### Search over strain along [110] under uniaxial stress for a set volume per atom in CdSe (zinc blende)

Question: which strain along [110] under uniaxial stress brings the volume per atom of CdSe (zinc blende) to 29.137 Å³, within 0.030 Å³? Method: PBE0 in the unnamed code. Calculations can be run at -3, -1.5, 0, +1.5 and +3 % and at no other settings.

At 0 %, the first result is 28.909 Å³. The value so far is too low. It is known that stretching a crystal usually gives it more volume. The next setting is therefore +3 %. It gives 29.146 Å³.

The search ends here, after two runs. The result is within the tolerance. By interpolation, exactly 29.137 Å³ corresponds to about +2.89 %.